### Finding the biaxial strain in the (0001) plane that gives AlCuO2 (R-3m) the wanted isotopically pure lattice thermal conductivity at 300 K

We seek the biaxial strain in the (0001) plane at which AlCuO2 (R-3m) attains an isotopically pure lattice thermal conductivity at 300 K of 52.38 W/(m K) to within 0.70 W/(m K), determining it through PBEsol calculations in VASP 6.6.1. Only the settings -0.5, 0, +0.5 and +1 % are accessible to the calculations, which restricts the comparison to these points.

The opening run is made at -0.5 % and returns 66.20 W/(m K).

A value that is too high at the very end of the range leaves only the settings on one side to be tried, and the search accordingly moved to +0.5 %, where the result was 56.90 W/(m K).

The last two results, joined by a straight line, point to a setting of about +0.99 %. The nearest one, +1 %, gives 52.70 W/(m K).

With 52.70 W/(m K) at +1 %, the target of 52.38 W/(m K) is met after three runs.